We look for the biaxial strain in the (110) plane that brings the in-plane stress of ZnCu2SiTe4 (I-42m) to 1.52 GPa, with a tolerance of 0.30 GPa. The calculations use HSE06 as implemented in VASP 6.6.1. The calculations are limited to a fixed set of settings, namely -3, -1.5, +1.5 and +3 %.

The search begins at -3 %, with a result of -3.35 GPa.

So far the value is too low. Since more stretching needs more tensile stress, the next run moves to the side that this points to, with +1.5 %, and gives 1.58 GPa.

The result falls within the tolerance, which completes the search in two runs.